Among 12 crystals that contain cadmium, we seek a shear modulus of 55 GPa, within 2 GPa. Each trial is one PBE calculation in the unnamed code. Start from formation energy, known for each candidate from earlier calculations.

| candidate | structure | formation energy (eV/atom) |
|---|---|---|
| Zn3CdTe2SeS | Cm | -0.550 |
| Nb2ZnCdO7 | C2 | -2.143 |
| Ga3InCd2O8 | R-3m | -1.562 |
| ZnCd2HgSe4 | Cm | -0.533 |
| Zn3CdSeS3 | Amm2 | -0.717 |
| ZnCd3SeS3 | Amm2 | -0.674 |
| MgCdSn2O6 | R3 | -1.723 |
| Mg2Zn3CdO6 | C2 | -1.731 |
| TiCd2O4 | Pbam | -1.851 |
| ZnCdO2 | P4/mmm | -1.039 |
| ZnCd2Sb2P4 | P-42m | 0.166 |
| HfCd2SnO6 | R3 | -1.924 |

Earlier results for crystals that contain cadmium show formation energy and shear modulus mostly moving in opposite directions: a higher formation energy, a lower shear modulus. The next candidate is chosen accordingly. Candidate 1 is ZnCd2Sb2P4, which gives 11 GPa. Since the value is too low, Ga3InCd2O8 follows, its formation energy being lower at -1.562 eV/atom. It yields 52 GPa. A linear estimate places the target at about -1.688 eV/atom in formation energy. Of the remaining crystals, MgCdSn2O6 (-1.723 eV/atom) is nearest. Result: 56 GPa. The search ends at MgCdSn2O6, which gives 56 GPa, after three runs.